Finding a crystal with a given band gap among crystals of space group C2/m

The aim of this search is to find which of 10 crystals of space group C2/m has a band gap of 3.717 eV, within 0.100 eV. The band gap is calculated with r2SCAN+D3(BJ) in the unnamed code for one candidate at a time.

Earlier calculations provide the formation energy of each candidate, and the table below summarises them.

```
candidate    formation energy (eV/atom)
H4C9N2O                         -0.0670
SiC                              0.2002
Pt2Sn3S10                       -0.5757
Bi4Sb2Te9                       -0.2213
Pt3Te4Se2                       -0.4161
Zr3TiNb2N6                      -1.7178
Si3CO8                          -1.9566
MgSb2O6                         -1.7838
Hg3Bi2S2Cl8                     -0.9442
Sc2O3                           -3.8330
```

Among crystals of space group C2/m, earlier results show that those with a higher formation energy mostly have a smaller band gap. This trend guided the choice of candidates.

As a starting point, Pt3Te4Se2 is calculated, giving a band gap of 0.000 eV.

This is too low, so a crystal with a lower formation energy is tried next: Sc2O3, whose formation energy is -3.8330 eV/atom. It gives 4.371 eV.

With the result too high, Si3CO8 is chosen next for its higher formation energy of -1.9566 eV/atom. It gives 3.674 eV.

This crystal therefore meets the target of 3.717 eV, and no further candidates need to be examined.